On the share of In replaced by Al required for a given mean nearest-neighbour distance of GaIn3AsP3 (Cm)

For GaIn3AsP3 (Cm), the share of In replaced by Al is sought at which the mean nearest-neighbour distance comes to 2.392 Å, within 0.006 Å. Each run is a calculation with PBE in the unnamed code. The set of settings at which calculations were possible is limited to 0, 33.3, 66.7 and 100 %.

The starting point is 0 %, for which the calculation returns 2.504 Å. A value that is too high at an extreme setting leaves only one direction open. Accordingly, 66.7 % was examined next, and it gave 2.413 Å. The change was in the right direction but insufficient. Continuing in the same direction, a calculation at 100 % gives 2.392 Å. Since this agrees with the target of 2.392 Å to within the tolerance, the search concludes after three runs.